The task is to find, among 13 lead-doped crystals, one with a substitution energy of 3.49 eV within 0.10 eV. Each candidate is calculated in turn with MACE-MPA-0+D3(BJ) in MACE.

Earlier calculations give the following values of distance to the site's neighbours for the candidates.

| candidate | crystal structure | defect | mean distance to neighbours (Å) |
|---|---|---|---|
| Sb2TeSeS | P2/m | Pb-doped, cell of 40 atoms | 3.087 |
| Al4GaSb2As3 | Imm2 | Pb-doped, cell of 30 atoms | 2.775 |
| GaInN2 | R3m | Pb-doped, cell of 28 atoms | 2.295 |
| AlPO4 | C222_1 | Pb-doped, cell of 24 atoms | 2.281 |
| Li5NbO5 | C2/m | Pb-doped, cell of 33 atoms | 2.467 |
| AlAgS2 | P3m1 | Pb-doped, cell of 36 atoms | 2.733 |
| Ga6AsN5 | P31m | Pb-doped, cell of 36 atoms | 2.291 |
| In2TeSe | P6_3mc | Pb-doped, cell of 32 atoms | 2.899 |
| GaInO3 | R32 | Pb-doped, cell of 40 atoms | 2.230 |
| Ga3InSe4 | P3m1 | Pb-doped, cell of 32 atoms | 2.698 |
| Al4Se3S | P3m1 | Pb-doped, +3% biaxial strain in the (0001) plane, cell of 32 atoms | 2.731 |
| NaLiNb2O6 | R3 | Pb-doped, cell of 40 atoms | 2.528 |
| BiSI | Pnma | Pb-doped, cell of 24 atoms | 2.873 |

Since earlier results for lead-doped crystals mostly pair a larger distance to the site's neighbours with a lower substitution energy, this trend directs the search. The first candidate is Pb-doped In2TeSe, with a substitution energy of 0.76 eV. Below the target: a smaller distance to the site's neighbours is needed, and Pb-doped Li5NbO5, at 2.467 Å, gives 3.51 eV. Since this result meets the target within the tolerance, this crystal is the answer.